Targeting a given density within crystals of two elements

Which of 14 crystals of two elements reaches a density of 6.636 g/cm³, to within 0.300 g/cm³? Candidates are calculated in turn with PBE in VASP 6.6.1. The mean atomic mass of each candidate is already known and listed below.

| candidate | mean atomic mass (u) |
|---|---|
| Zn4O (R-3m) | 55.5 |
| Sn4H (Pm-3m) | 95.2 |
| Er5Br (P6/mmm) | 152.7 |
| Nb2O (P6_3/mmc) | 67.3 |
| Gd6N (P-31m) | 136.8 |
| Co2Bi (cubic Laves) | 108.9 |
| IrS (zinc blende) | 112.1 |
| MoH6 (I4/mmm) | 14.6 |
| Ta3P4 (I4/mmm) | 95.2 |
| Al3C (P6_3/mmc) | 23.2 |
| Na4N (Im-3m) | 21.2 |
| GaO4 (P-43m) | 26.7 |
| Ga4O (I4mm) | 59.0 |
| Ta2Mo (Immm) | 152.6 |

For crystals of two elements, earlier results link a higher mean atomic mass with a higher density in most cases, which indicates where to look next.

1. First, Na4N is calculated, giving a density of 1.594 g/cm³.
2. The value is too low, which points to a higher mean atomic mass. The next candidate, Sn4H at 95.2 u, gives 6.865 g/cm³.

This crystal meets the target of 6.636 g/cm³, so the search ends after two runs.